Lattice parameter c of TiO (P-62m) against share of Ti replaced by Zr, aiming for a target value

We want the share of Ti replaced by Zr that brings the lattice parameter c of TiO (P-62m) to 3.173 Å, give or take 0.020 Å. Calculations with AM05, run in VASP 6.6.1, are used to find it. Only 0, 16.7, 50, 83.3 and 100 % are on offer as run settings.

First run at 50 %: 3.016 Å. The result falls short of the target, but one run alone says nothing about the direction, so 83.3 % is tried next and gives 3.111 Å. The last step went the right way but not far enough, so the next run is at 100 %, further on. It gives 3.164 Å. That is near enough to 3.173 Å. Search finished after three runs.